Which biaxial strain in the (111) plane gives PbS (rock salt) the volume per atom I wanted

At what biaxial strain in the (111) plane does PbS (rock salt) reach a volume per atom of 27.28 Å³, within 0.06 Å³? I worked it out with r2SCAN calculations in GPAW 26.7.0. The only settings I can do runs at are -1.5, 0, +1.5 and +3 %.

At 0 % the first calculation gives 26.56 Å³.

At this point the value is too low. Since stretching a crystal usually gives it more volume, I moved to +1.5 %, which gave 26.93 Å³.

A straight line through the last two runs reaches the target at about +2.9 %. The nearest setting I can use is +3 %, which gives 27.29 Å³.

This is close enough to 27.28 Å³, so no further runs were needed.